**Target gap between filled and empty levels for Sc2SiGeO7 (Cm): search over share of O replaced by N**

The aim is to find the share of O replaced by N at which the gap between filled and empty levels of Sc2SiGeO7 (Cm) reaches 0.55 eV, within 0.02 eV. This is determined by calculations with PBEsol in Quantum ESPRESSO. Runs can be performed at 0, 4.76, 7.14 and 14.29 %, and at no other setting.

At 7.14 %, the first run yields 0.50 eV.

Being too low, and with the direction not yet known from one run, the result calls for a second run at 14.29 %. This gives 0.46 eV.

The direction of the last step was wrong. Reversing it, the next run at 4.76 % gives 0.55 eV.

The result agrees with the target of 0.55 eV within the tolerance, so no further runs were made.